Finding the strain along [1-100] under uniaxial stress that gives NiS (NiAs type) a chosen transverse strain

At which strain along [1-100] under uniaxial stress does the transverse strain of NiS (NiAs type) reach −0.323 %, within 0.060 %? This section answers the question with PET-OMat-S calculations in UPET. You may choose only among -1.5, -0.75, +0.75 and +1.5 %, since no other settings can be run.

The search begins with a run at −0.75 %, which gives 0.334 %. To correct a value that is too high, we use the fact that a crystal that is stretched in one direction usually shrinks across it. This leads to +0.75 %, and the run gives −0.310 %. Since this is close enough to −0.323 %, the search is complete.